For Ti2AlC (P6_3/mmc), the biaxial strain in the (0001) plane is to be found at which the density comes to 4.199 g/cm³ ± 0.010 g/cm³. Each setting is calculated with PBEsol in Quantum ESPRESSO 7.5. The possible settings for a run are limited to -1.5, 0, +1.5 and +3 %, so the answer has to be found among these values.

A first calculation at 0 % returns 4.107 g/cm³. Because stretching a crystal usually lowers its density, a result that is too low tells us which side to search next. The protocol takes -1.5 % and obtains 4.204 g/cm³.

At -1.5 %, with 4.204 g/cm³, the target is met, after two runs in total. Between the runs, an interpolation places the exact value of 4.199 g/cm³ near -1.42 %.